Which of the crystals that contain vanadium has the wanted quasiparticle mass enhancement

We look among 10 crystals that contain vanadium for one with a quasiparticle mass enhancement of 1.671, within 0.020. The quasiparticle mass enhancement is calculated with PBEsol+DMFT in w2dynamics 1.1.5 on the bands of Quantum ESPRESSO 7.5, one candidate after another. Before these calculations, the structures were relaxed with a different method, r2SCAN. The calculations assume a paramagnet at 600 K.

As a starting point, earlier calculations supply the maximum lasting d-shell moment of each candidate, summarised below.

```
candidate  structure  max. lasting moment of a d shell (μB)
HfVNi4          Pmmn                                  0.154
VWB2            Amm2                                  0.108
VGaSe2          R-3m                                  0.540
VS         NiAs type                                  0.477
V2SnC       P6_3/mmc                                  0.219
VNi3          I4/mmm                                  0.250
V5S4            I4/m                                  0.246
Nb3VN5            Cm                                  0.589
VIr             Cmmm                                  0.286
TiVN2         P4/mmm                                  1.282
```

For crystals that contain vanadium, earlier results indicate that the quasiparticle mass enhancement is mostly larger where the maximum lasting d-shell moment is larger. The choice of candidates follows this trend.

The search opens with TiVN2, which gives 2.818.

The result lies above the target, and we therefore turn to a crystal with a smaller maximum lasting d-shell moment: VIr, whose maximum lasting d-shell moment is 0.286 μB. It gives 1.337.

A straight line through the last two results puts the target at a maximum lasting d-shell moment of about 0.511 μB. Of the candidates left, VGaSe2 comes nearest, at 0.540 μB, and it gives 1.462.

To raise the value, the next candidate is Nb3VN5, with a larger maximum lasting d-shell moment, namely 0.589 μB. Its result is 1.549.

At this point the search has come up empty. Read through the rule that steered the search, the results so far suggest that the crystal we want should have a maximum lasting d-shell moment between 0.589 μB and 1.282 μB. None of the candidates we have not yet tried has a value in that window. Of all the crystals computed, Nb3VN5 came closest, at 1.549.